### Picking a crystal from crystals of space group Cm by its band gap

Goal: find which of 12 crystals of space group Cm comes to a band gap of 3.569 eV, within 0.100 eV. I ran PBE in Quantum ESPRESSO, one candidate after another. I used structures that had already been relaxed with PBEsol.

The candidates, with their known mean atomic mass:

| candidate | mean atomic mass (u) |
|---|---|
| Al2Ga5As6N | 61.87 |
| In2SbAs | 106.58 |
| Mg4Se3S | 45.77 |
| Ta3Nb2VAsP5 | 84.12 |
| Zr3Hf2TiN6 | 63.55 |
| AlGa2In3N6 | 49.58 |
| ScGa2N3 | 37.74 |
| YSc3InN5 | 40.86 |
| Mg2SiGeO6 | 24.53 |
| Y2Sc2GaN5 | 40.75 |
| Cd10Se9S | 93.34 |
| Nb3Si3C5 | 38.46 |

In earlier results for crystals of space group Cm, the band gap is mostly smaller when the mean atomic mass is higher. This trend guides the choice.

For Nb3Si3C5, the first one I calculated, the band gap is 0.000 eV. Since the result is below the target, I picked Mg2SiGeO6, with a lower mean atomic mass of 24.53 u. Its result is 3.510 eV. That matches the target of 3.569 eV within the tolerance, so this crystal is the one, found after two runs.